This section reports on a search for the pressure at which ZrN (rock salt) attains a maximum zone-centre phonon frequency without LO shift of 478.78 cm⁻¹, with a tolerance of 2.00 cm⁻¹. All runs use SevenNet-l3i5 in SevenNet 0.13.0. The runs are restricted to 0, 2.5, 5 and 7.5 GPa, and no other settings are available.

The initial run was made at 7.5 GPa and produced 490.98 cm⁻¹. The first run used the setting at one end of the range, and its value came out too high. That leaves only the settings on one side, so 5 GPa is tried next. It gives 478.68 cm⁻¹.

This value agrees with the target of 478.78 cm⁻¹ within the tolerance, and the search ends here. An interpolation between the runs indicates that a value of exactly 478.78 cm⁻¹ corresponds to roughly 5.02 GPa.